At which biaxial strain in the (100) plane does the strain normal to the plane of WMoSe2S2 (Cm) reach 0.195 %, within 0.030 %? This is answered with PET-MAD-S 1.6+D3(BJ) calculations in UPET 0.3.1. Runs are available only at -1, -0.5, +0.5 and +1 %.

First run, at +1 %: -0.310 %.

A crystal that is stretched in a plane usually gets thinner across it. With the value too low, the next run uses -0.5 % and gives 0.183 %.

The result lies within tolerance. Total: two runs.